The search looked for a formation energy of −1.52 eV/atom, within 0.05 eV/atom, among 11 crystals that contain nitrogen. Each candidate was calculated in turn in SevenNet 0.13.0 at the SevenNet-l3i5 level.

The following table lists the mean nearest-neighbour distance of every candidate, as obtained in earlier calculations.

| candidate | structure | mean nearest-neighbour distance (Å) |
|---|---|---|
| Zn3BN3 | P4/mmm | 1.763 |
| Sc2GaN3 | P-3m1 | 2.208 |
| Y2AlIn2N5 | Imm2 | 2.275 |
| Y6AlN7 | C2/m | 2.319 |
| TaNbVN3 | P3m1 | 2.144 |
| InPN2O | Cm | 1.733 |
| TiCrN2 | Pmm2 | 2.055 |
| GeCN2O | Cc | 1.512 |
| NbAlN2 | P-6 | 2.026 |
| Zr2TiN3 | P-3m1 | 2.231 |
| HfTa5N6 | P-31m | 2.244 |

For crystals that contain nitrogen, earlier results indicated that the formation energy was mostly lower where the mean nearest-neighbour distance was larger. This rule guided the search. The first candidate was InPN2O, whose formation energy came out as −0.51 eV/atom. The value lay above the target, so HfTa5N6, with a larger mean nearest-neighbour distance (2.244 Å), followed. It gave −1.04 eV/atom. To bring the value down, Y6AlN7 was calculated next, its mean nearest-neighbour distance being 2.319 Å and thus larger. The result was −1.52 eV/atom. This crystal matched the target of −1.52 eV/atom, and the search was ended after three runs.